Among 12 crystals of space group C2/m that contain nitrogen, the target is a density of 5.89 g/cm³ to within 0.30 g/cm³. Calculations use PBE in CP2K and treat one candidate at a time.

The mean atomic mass of each candidate, known beforehand, is listed here.

\begin{tabular}{lr}
\hline
candidate & mean atomic mass (u) \\
\hline
TaCr5N6 & 44 \\
ZrHf3N4 & 85 \\
Sc3GaN4 & 33 \\
AlIn3N4 & 53 \\
TaW5N6 & 99 \\
ZrHfTi2N4 & 53 \\
ZrTi3N4 & 36 \\
Ti4AlN5 & 29 \\
TaMo5N6 & 62 \\
Zr4Nb2N3 & 66 \\
Sc3Al2N5 & 26 \\
ZrHf3C2N2 & 85 \\
\hline
\end{tabular}

Earlier results for crystals of space group C2/m that contain nitrogen show that those with a higher mean atomic mass mostly have a higher density. This guides the choice of candidates.

The search begins with Sc3Al2N5, which gives 4.14 g/cm³.

That is too low, so a crystal with a higher mean atomic mass comes next: ZrTi3N4, with a mean atomic mass of 36 u. It gives 5.88 g/cm³.

With this result the crystal in question is found, after two runs.